Among 10 crystals that contain silicon, a crystal is sought whose phonon-limited resistivity at 300 K lies within 2 μΩ cm of 68 μΩ cm. The phonon-limited resistivity at 300 K is obtained candidate by candidate from PBEsol calculations in ABINIT 10.8.3.

Earlier calculations provide the Fermi velocity for every candidate, as set out in the following table.

```
candidate              mean Fermi velocity (×10⁵ m/s)
SrSi2 (CdI2 type)                                 6.2
CoPtSi (half-Heusler)                             5.5
TaNbSi (P3m1)                                     5.4
W2SiC (P-6m2)                                     4.9
CoSi2 (fluorite)                                  7.6
SrAlSi (P-6m2)                                    5.8
PtRhSi (half-Heusler)                             9.0
HfWSi (P3m1)                                      3.5
NiSi2 (fluorite)                                  6.6
CaSi2 (CdI2 type)                                 6.5
```

Among crystals that contain silicon, earlier results indicate that a higher Fermi velocity mostly goes with a lower phonon-limited resistivity at 300 K. The selection of candidates is guided accordingly. The search started from CoPtSi, for which the calculated phonon-limited resistivity at 300 K is 4 μΩ cm. As the value is too low, the search moved to a lower Fermi velocity, taking HfWSi (3.5 ×10⁵ m/s). The outcome was 67 μΩ cm. This crystal meets the requirement, and the search is accordingly closed.